### Screening crystals of space group R3m for a wanted maximum zone-centre phonon frequency without LO shift

Here the search is over 10 crystals of space group R3m for a maximum zone-centre phonon frequency without LO shift of 333.32 cm⁻¹, allowing 10.00 cm⁻¹. The calculations are done one at a time with SevenNet-l3i5 in SevenNet.

Each candidate's mean atomic mass is known beforehand and shown below.

```
candidate    mean atomic mass (u)
Ti2VMo2N5                      41
BaSrBrN                        80
Zn3Cd2Te2S3                    77
ZrVC                           51
Al2Cu2Ag                       58
Zr2HfCrN4                      59
Ti2SiN                         34
Zr4SeS7                        56
Zr7NbC4                        65
ScAl2Ga2N5                     31
```

In crystals of space group R3m, the mean atomic mass and maximum zone-centre phonon frequency without LO shift have tended to move in opposite directions in earlier results: a higher mean atomic mass mostly means a lower maximum zone-centre phonon frequency without LO shift. That guides the search. For the first calculation I took Al2Cu2Ag. The result is 316.51 cm⁻¹. Since the result is too low, I moved to a crystal with a lower mean atomic mass, namely Zr4SeS7 (56 u), which gives 327.18 cm⁻¹. That is within tolerance, so this crystal is the answer to the search.